The question was at which share of Al replaced by In the shear modulus of AlP (zinc blende) would reach 34.8 GPa, within 0.6 GPa, and we answered it with PBEsol calculations in GPAW 26.7.0. Only the settings 0, 25, 50, 75 and 100 % are admissible for the calculations.

Our first try was at 25 %, which came out at 41.4 GPa. Since the result was too high and one run said nothing about the direction, the next run went at 0 %. It came out at 45.5 GPa. The linear estimate from the last two runs put the target at about 65 %, so we went to 75 %, the nearest available setting. That gave 35.2 GPa. That landed within the tolerance, which ended the search.